For 9 crystals that contain gallium, the question is which one has a band gap of 1.3 eV, give or take 0.1 eV. The band gap of each candidate is calculated in turn with HSE06+D4 in the unnamed plane-wave code. The geometries come from an earlier relaxation with r2SCAN.

Already available for all candidates is the mean atomic mass, given in this table.

| candidate | mean atomic mass (u) |
|---|---|
| AlGaAsP (I2_12_12_1) | 51 |
| GaAlAs2 (P-4m2) | 62 |
| GaN (wurtzite) | 42 |
| Ga2SbAs (P3m1) | 84 |
| Ga3AsN2 (Cmc2_1) | 52 |
| GaAs (wurtzite) | 72 |
| Ga2AsN (Cm) | 57 |
| AlGa3AsP3 (Cm) | 50 |
| Al2Ga2AsP3 (Fmm2) | 45 |

Guided by earlier results for crystals that contain gallium, the search assumes that a higher mean atomic mass mostly means a smaller band gap. For AlGa3AsP3, the first candidate, the result is 2.1 eV. The result exceeds the target. Moving to a higher mean atomic mass, the next candidate is GaAlAs2 (62 u), which gives 1.8 eV. By a linear estimate from the last two results, the target corresponds to a mean atomic mass of about 82 u. Among those left, Ga2SbAs is nearest with 84 u. It gives 0.0 eV. Following a straight line through the previous two results, a mean atomic mass of about 68 u should hit the target. The candidate nearest to that is GaAs (72 u), giving 1.4 eV. Here the search is complete. This is the crystal that matches 1.3 eV.